Adjusting biaxial strain in the (001) plane to bring Ti3VSi2Ge2 (Pmmm) to a target in-plane stress

Target for Ti3VSi2Ge2 (Pmmm): an in-plane stress of 2.52 GPa, within 0.30 GPa. I vary the biaxial strain in the (001) plane and calculate each setting with PET-MAD-S 1.6 in UPET 0.3.1. I can only run the calculations at -1.6, -0.8, +0.8 and +1.6 %.

First run at +0.8 %: 1.28 GPa. More stretching needs more tensile stress. With the current value too low, that points me to +1.6 %, and the run there gives 2.58 GPa. Close enough to 2.52 GPa. I stop the search after two runs.